## Which of the films that contain lead reaches the target ionisation energy

Using HSE06@PBE in GPAW 26.7.0, we calculate the ionisation energy of 10 films that contain lead one by one until one reaches 7.0 eV within 0.1 eV. We take the crystal structures as relaxed with LDA and do not relax them again.

From earlier calculations, the band gap of each candidate is known:

| candidate | crystal structure | film | band gap (eV) |
|---|---|---|---|
| SiPbO4(100) | Pmn2_1 | 6.0 Å | 1.75 |
| CsPbBr3(010) | Pnma | 4.5 Å | 4.06 |
| Pb2SeS(010) | C2/m | 8.4 Å | 1.68 |
| Pb3TeSeS(11-20) | P3m1 | 6.4 Å | 0.79 |
| PbS(001) | rock salt | 11.7 Å | 1.54 |
| PbClF(100) | P4/nmm | 10.0 Å | 4.48 |
| Pb2TeSe(11-20) | R-3m | 8.8 Å | 1.30 |
| PbSe(110) | rock salt | 4.4 Å | 2.09 |
| ZrPbS3(010) | Pnma | 5.6 Å | 2.56 |
| SnPbTe2(11-20) | R-3m | 8.9 Å | 0.92 |

Earlier work on films that contain lead shows the ionisation energy mostly rising together with the band gap, so candidates with a larger band gap are expected to have a higher ionisation energy. The first candidate is Pb3TeSeS(11-20), and its ionisation energy comes out as 4.7 eV. Since the value lies below the target, we choose a larger band gap and calculate ZrPbS3(010) (2.56 eV), which gives 6.0 eV. A linear estimate from the last two results suggests a band gap of about 3.92 eV. Among those left, CsPbBr3(010) is nearest, at 4.06 eV. Its result is 6.4 eV. Too low. The next candidate, PbClF(100), has a larger band gap (4.48 eV) and yields 6.9 eV. It is the crystal the search is after, so no further candidate is checked.